At what strain along [110] under uniaxial stress does YSc2InN4 (I-4m2) reach a volume per atom of 12.258 Å³, within 0.010 Å³? To find out, I run calculations with PBEsol in VASP 6.6.1. The setup allows runs at -1.6, -0.8, 0, +0.8 and +1.6 %, with no settings in between or beyond these.

Starting at 0 %, the calculation gives 12.372 Å³. So far the result is too high. It is known that stretching a crystal usually gives it more volume. That points to −0.8 % as the next setting, and it gives 12.316 Å³. A straight line through the last two runs reaches the target at about −1.63 %. The nearest available setting is −1.6 %, which gives 12.261 Å³. The result is within the tolerance, so no further runs are needed. The search took three runs in total.